The lattice parameter b of SnO2 (Pbcn) is to be brought to 5.5621 Å, within 0.0400 Å. The required share of Sn replaced by Si is found by runs with PBEsol, done in the unnamed code. Available settings: 0, 25, 50, 75 and 100 %. No other settings can be run.

The search is started at 100 %. The result is 5.0408 Å. Too low a value was returned by the first run. That run had been made at an extreme setting. For this reason the remaining candidates all lie on one side, and 75 % is taken next. The result is 5.2103 Å. By a linear estimate, about 23 % is needed. This is rounded to 25 %. There, 5.5879 Å is obtained. The result is close enough to 5.5621 Å, and the search is complete.